To find where the maximum zone-centre phonon frequency without LO shift of SrTiO3 (cubic perovskite) comes to 552.7 cm⁻¹, within 2.0 cm⁻¹, we vary the biaxial strain in the (111) plane and calculate each setting with PBEsol in VASP 6.6.1. Only the settings -0.75, 0, +0.75 and +1.5 % are available for calculation.

The search opens at +1.5 % with a result of 518.4 cm⁻¹. The search starts at an extreme setting, and the value there is too low. That leaves only one direction to go. Setting +0.75 % comes next and yields 525.7 cm⁻¹. The last step went the right way but not far enough, so we move on to 0 %. It gives 533.4 cm⁻¹. The change moved the result toward the target but not all the way. A run at -0.75 % gives 552.0 cm⁻¹. This one is within the tolerance, and the search finishes.